Calculations at the r2SCAN level in VASP 6.6.1 are used here to find at which biaxial strain in the (001) plane the density of Ge2Sb2S5 (Cm) equals 4.144 g/cm³, within 0.010 g/cm³. We can run the calculations at -2, -1, 0, +1 and +2 %, and at no other settings.

At 0 %, the first result is 4.223 g/cm³.

The value so far is too high. Because stretching a crystal usually lowers its density, the next run uses +1 %, which gives 4.148 g/cm³.

Here the result falls within the tolerance around the target 4.144 g/cm³, and the search ends.